# Finding a crystal with a chosen band gap among crystals that contain selenium

The aim is to find which of 10 crystals that contain selenium has a band gap of 0.21 eV, within 0.04 eV. The band gap is calculated for one candidate at a time with BLYP in Quantum ESPRESSO 7.5. Before these calculations, the structures were relaxed with a different method, r2SCAN.

The candidates and their known mean atomic masses are listed in the table.

```
candidate           mean atomic mass (u)
CdPbSe2 (P3m1)                     119.4
Cd2SeS (P3m1)                       84.0
SnSe (rock salt)                    98.8
HgPb2Se3 (Immm)                    142.0
PdTeSe (P3m1)                      104.3
Cd2SeS (Cm)                         84.0
Pd3Bi2Se2 (C2/m)                   127.9
Zn2SeS (Cm)                         60.4
GeBi2Te2Se2 (R-3m)                 129.1
SnPb4Se2S3 (I4mm)                  120.2
```

The choice was guided by earlier results for crystals that contain selenium, among which those with a higher mean atomic mass mostly have a smaller band gap.

1. GeBi2Te2Se2 is calculated first, with a result of 0.00 eV.
2. The value lies below the target. The next candidate, CdPbSe2, has a lower mean atomic mass of 119.4 u and gives 1.01 eV.
3. The last two results give a linear estimate of about 127.1 u for the mean atomic mass. Among the candidates left, Pd3Bi2Se2 is closest with 127.9 u, and its result is 0.00 eV.
4. A straight line through the last two results puts the target at a mean atomic mass of about 126.1 u. Of the remaining candidates, SnPb4Se2S3 comes nearest (120.2 u), and it gives 0.22 eV.

The result for SnPb4Se2S3, 0.22 eV, is close enough to 0.21 eV, and the search ends here.